This search goes through 12 crystals that contain scandium looking for a volume per atom of 11.30 Å³, within 0.08 Å³. We run CHGNet 0.3.0+D3(BJ) in the chgnet package on one candidate at a time. Here is the mean atomic mass of each candidate, which we already know:

| candidate | structure | mean atomic mass (u) |
|---|---|---|
| Sc3Al3WO12 | R3 | 31.1 |
| ScGaIn2N4 | Cmmm | 50.0 |
| Sc2Si2O7 | C2/m | 23.5 |
| ScAuSn | half-Heusler | 120.2 |
| ScAl3O6 | Cm | 22.2 |
| ScHO2 | Cmc2_1 | 19.5 |
| Ca2ScAsO6 | I4/m | 29.6 |
| ScGa2N3 | P6_3mc | 37.7 |
| ScAl3N4 | P-43m | 22.7 |
| Sc3InN4 | Pm-3m | 38.2 |
| ScAl4InN6 | Cm | 29.3 |
| ScGa3N4 | P-43m | 38.8 |

Among crystals that contain scandium, a higher mean atomic mass has mostly gone with a larger volume per atom in earlier results, so that is our guide here. We began with Sc3InN4, whose volume per atom comes out at 11.41 Å³. That is too high, so we moved to a crystal with a lower mean atomic mass: ScGa2N3, at 37.7 u. It gives 12.36 Å³. The result for ScGa2N3 moved away from the target, against the rule of thumb, so the mean atomic mass is not all that matters. We carry on with the search. To bring the value down to the target, we chose a crystal with a lower mean atomic mass, namely ScAl4InN6 at 29.3 u. The result is 11.70 Å³. A linear estimate from the last two results points to a mean atomic mass near 24.2 u. The nearest remaining candidate is Sc2Si2O7 (23.5 u), which gives 11.57 Å³. The result is above the target, so the next pick has a lower mean atomic mass. That is ScAl3O6, with 22.2 u, and it gives 9.68 Å³. The result is below the target, so the next pick has a higher mean atomic mass. That is ScAl3N4, with 22.7 u, and it gives 11.31 Å³. This crystal meets the target of 11.30 Å³, which completes the search.